### Search among crystals of four elements for a target effective hole mass

Which of 11 crystals of four elements has an effective hole mass of 0.537 mₑ, within 0.050 mₑ? The effective hole mass is calculated for one candidate at a time, with r2SCAN in VASP 6.6.1.

The minimum direct gap of each candidate, known from earlier calculations, is listed in the following table.

| candidate | minimum direct gap (eV) |
|---|---|
| Mg3Pb3Se4S2 (P4mm) | 1.351 |
| Ba2ZnB2O6 (R-3m) | 4.472 |
| LiSiBSe4 (I-4) | 2.992 |
| ZrGe2S2O4 (P1) | 2.994 |
| Li2YScS4 (C2/m) | 2.302 |
| Al3SbAsP (Cm) | 1.159 |
| Si2GePbO8 (C2/m) | 1.958 |
| Al2GaAsP2 (I-4m2) | 2.047 |
| YAlBN3 (P3m1) | 2.357 |
| MgGeSnS3 (P3m1) | 0.623 |
| Y2Sc2GaN5 (C2/m) | 1.640 |

Among crystals of four elements, a larger minimum direct gap has mostly been found together with a larger effective hole mass in earlier results, and the selection was guided accordingly.

The calculation for the first candidate, YAlBN3, yields 0.936 mₑ. Since the value is too high, a candidate with a smaller minimum direct gap is chosen. Mg3Pb3Se4S2 (1.351 eV) gives 0.333 mₑ. A straight line through the last two results puts the target at a minimum direct gap of about 1.691 eV. Of the remaining candidates, Y2Sc2GaN5 comes closest with 1.640 eV, and it gives 0.509 mₑ. The target 0.537 mₑ is thereby met, so this crystal was taken as the one looked for.